Selection of a crystal from crystals of space group Cmcm by its bulk modulus

Among 10 crystals of space group Cmcm, one with a bulk modulus of 205.1 GPa is sought. The tolerance is 8.0 GPa. Calculations use PET-MAD-S 1.6 in UPET 0.3.1 and cover one candidate per run.

Earlier calculations give the volume per atom for every candidate. The table lists them.

| candidate | volume per atom (Å³) |
|---|---|
| MgZnHF3 | 10.723 |
| GaWB | 11.498 |
| Zr2HfCN2 | 12.302 |
| CsLi2Cl3 | 26.958 |
| Nb2MoN3 | 10.495 |
| HfTiCu2Ge2 | 15.192 |
| Y2TlCuS4 | 23.045 |
| MoTeO6 | 13.583 |
| NaMgF3 | 10.860 |
| CsYZnTe3 | 36.593 |

Earlier results for crystals of space group Cmcm show a trend. Those with a larger volume per atom mostly have a lower bulk modulus. This guides the choice of candidates.

First, CsLi2Cl3 is tried. Its bulk modulus is 12.2 GPa.

The last result is too low. A crystal with a smaller volume per atom is next. This is Nb2MoN3, with a volume per atom of 10.495 Å³. It gives 257.3 GPa.

By a straight line through the last two points, the target needs a volume per atom of about 14.001 Å³. Of the remaining crystals, MoTeO6 is closest with 13.583 Å³. It yields 208.3 GPa.

This crystal matches the target of 205.1 GPa. The search is complete after three runs.